A worked example: biaxial strain in the (001) plane and the volume per atom of CdAg2 (I4/mmm)

Here we search for one setting. What biaxial strain in the (001) plane brings the volume per atom of CdAg2 (I4/mmm) to 17.627 Å³? We accept any result within 0.008 Å³. The runs use UPET 0.3.1 with PET-OMAD-S. Keep in mind that we cannot pick any setting we like. Runs exist for -1.5, -0.75, 0, +0.75 and +1.5 % and nothing else.

We start at -0.75 %. The result is 17.590 Å³.

So far the value is too low. Since stretching a crystal usually gives it more volume, the search moves to +0.75 %. That run gives 17.668 Å³.

A linear estimate gives about -0.04 %. We pick 0 %, the closest available setting. The run gives 17.622 Å³.

This is close enough to the target of 17.627 Å³. We stop here.

All runs are collected in the following table. They appear in the order in which they were done.

```json
[
  {"strain (%)": -0.75, "volume per atom (Å³)": 17.590},
  {"strain (%)": 0.75, "volume per atom (Å³)": 17.668},
  {"strain (%)": 0, "volume per atom (Å³)": 17.622}
]
```